Here we have 10 crystals that contain tantalum. We want one whose band gap is 5.1 eV, give or take 0.2 eV. The runs use r2SCANh in VASP, one candidate at a time. We did not relax the structures again. They had been relaxed with r2SCAN before. Each candidate's mean atomic mass is known in advance. It is listed below.

<table>
<tr><th>candidate</th><th>mean atomic mass (u)</th></tr>
<tr><td>TaNbAsP (Cm)</td><td>94.9</td></tr>
<tr><td>TaNbN2 (Pc)</td><td>75.5</td></tr>
<tr><td>Ta3Nb3As5P (Cm)</td><td>102.3</td></tr>
<tr><td>TaPO5 (C2/c)</td><td>41.7</td></tr>
<tr><td>LuScTa2O8 (P2)</td><td>59.2</td></tr>
<tr><td>Ta3Nb3AsP5 (Cm)</td><td>87.6</td></tr>
<tr><td>TaNbAs2 (Cm)</td><td>105.9</td></tr>
<tr><td>Sc2TaNbO8 (P2)</td><td>41.0</td></tr>
<tr><td>TaVO5 (P2_1/m)</td><td>44.6</td></tr>
<tr><td>Ta3VO10 (Pm)</td><td>53.8</td></tr>
</table>

The mean atomic mass helps us here. In earlier results for crystals that contain tantalum, crystals with a higher mean atomic mass mostly had a smaller band gap.

We start with TaVO5. The result is 2.7 eV.

The result is too low. A crystal with a lower mean atomic mass should help. We choose Sc2TaNbO8, at 41.0 u, and get 5.0 eV.

The result is close enough to 5.1 eV, and the search stops here.